# Finding the biaxial strain in the (001) plane at which MgZr2TiBi2 (Immm) reaches a set volume per atom

Problem: at which biaxial strain in the (001) plane does the volume per atom of MgZr2TiBi2 (Immm) reach 22.76 Å³, within 0.05 Å³? Calculations with PBE in VASP answer this. Runs can be done only at -1, 0, +1 and +2 %.

Starting at 0 %, the result is 23.06 Å³.

Here the value is too high. It is known that stretching a crystal usually gives it more volume, so −1 % is chosen next. The run gives 22.75 Å³.

Here the result meets the target of 22.76 Å³ within the tolerance, and the search is finished.

Between the runs, an interpolation gives about −0.97 % for exactly 22.76 Å³.